Using r2SCAN in the unnamed code, I look for the biaxial strain in the (001) plane at which the strain normal to the plane of SiO2 (rutile) equals 0.5 %, within 0.1 %. Runs are available at -2, -1, +1 and +2 % and at no other setting.

I start at +1 % and get −0.5 %. With the value too low, I look at what we know: a crystal that is stretched in a plane usually gets thinner across it. This points me to −2 %, and that run gives 1.1 %. The linear estimate from the last two runs is about −0.9 %. I use −1 %, the nearest available setting, which gives 0.5 %. That is close enough to 0.5 %, and the search ends.

Here are all of these runs in one table, in the order I carried them out.

| strain (%) | normal strain (%) |
|---|---|
| 1 | −0.5 |
| −2 | 1.1 |
| −1 | 0.5 |